Matching a target band gap within crystals that contain phosphorus

Target: a band gap of 6.51 eV, within 0.10 eV. Candidates: 11 crystals that contain phosphorus. Each is calculated in turn with G0W0@PBEsol in VASP. Structures were not relaxed in this step. They had been relaxed beforehand with LDA. The table lists the known mean atomic mass of each candidate.

```
candidate	mean atomic mass (u)
Li3PSe2S2 (Fmm2)	34.23
Li3PS4 (I-42m)	22.50
Al2AsP (P3m1)	39.96
ScGa2PO7 (Cm)	29.76
GaIn2P3 (Cm)	65.38
GaAlP2 (P-4m2)	39.66
CsBa2PI2 (P-6m2)	115.39
Ga4AsP3 (P-4m2)	55.84
Al2GaInP4 (Pm)	45.30
GaP (zinc blende)	50.35
BaCdPF (P4/nmm)	74.93
```

Among crystals that contain phosphorus, a higher mean atomic mass mostly goes with a smaller band gap. Earlier results show this. The search uses it as a guide.

First, Al2AsP is tried. Its band gap is 1.94 eV. The result falls short. The search moves to a lower mean atomic mass. The candidate is ScGa2PO7, at 29.76 u. The result is 6.47 eV. The condition is fulfilled by this crystal. No further candidates are examined.